Screening of crystals of space group Cm for a target density

The search concerns which of 12 crystals of space group Cm has a density of 4.019 g/cm³ to within 0.080 g/cm³. Candidates are evaluated one by one using PBE in VASP.

For every candidate, the mean atomic mass is already available and is listed below.

| candidate | mean atomic mass (u) |
|---|---|
| MgZn2HgTe4 | 108 |
| CaZn3O4 | 38 |
| Zn2CdHgTe4 | 119 |
| SiGeSnN4 | 39 |
| Li6La2SeC2S | 38 |
| YAl4GaN6 | 29 |
| AlIn5AsPN4 | 64 |
| In4BSb5 | 108 |
| B2SbN3 | 31 |
| Al2Ga2InSb4As | 87 |
| Cs6Cr2O5 | 75 |
| AlGaIn2Sb2As2 | 90 |

Earlier results for crystals of space group Cm show that a higher mean atomic mass mostly goes with a higher density, and this trend is used to guide the choice of candidates.

Calculation of the first candidate, SiGeSnN4, gives 6.080 g/cm³. The result lies above the target, and the next candidate is therefore YAl4GaN6, whose mean atomic mass is lower at 29 u. A value of 4.061 g/cm³ is obtained. This result is within the tolerance, so this crystal was identified as the one sought.